### Finding the share of I replaced by H that gives NaI (rock salt) a chosen Young's modulus

The aim is to find the share of I replaced by H at which the Young's modulus of NaI (rock salt) reaches 24.29 GPa, within 0.40 GPa. Calculations with PBEsol in VASP answer this. The available runs cover the settings 0, 25, 50, 75 and 100 %. No other setting can be run.

The first run, at 0 %, gives 23.24 GPa. The first run was made at an extreme setting. Its result was too low. This left only the settings on one side as candidates. The next choice was 25 %, which gave 24.26 GPa. The result meets the target of 24.29 GPa within the tolerance. No further run is needed, and the search ends after two runs.